Tuning the shortest interatomic distance of Ce (fcc) by isotropic strain

This section locates, by PBEsol calculations in the unnamed plane-wave code, the isotropic strain for which the shortest interatomic distance of Ce (fcc) equals 3.23 Å within 0.01 Å. Calculations are available only at -4.66, -0.61, 0 and +0.86 %.

We begin at +0.86 %, which gives 3.27 Å. The value so far is too high. Since stretching the lattice lengthens the bonds, the next run used 0 %, which gave 3.25 Å.

The linear estimate from the last two runs places the target near -0.86 %. We run at -0.61 %, the closest available setting, and obtain 3.23 Å. With this, the search for 3.23 Å is complete after three runs.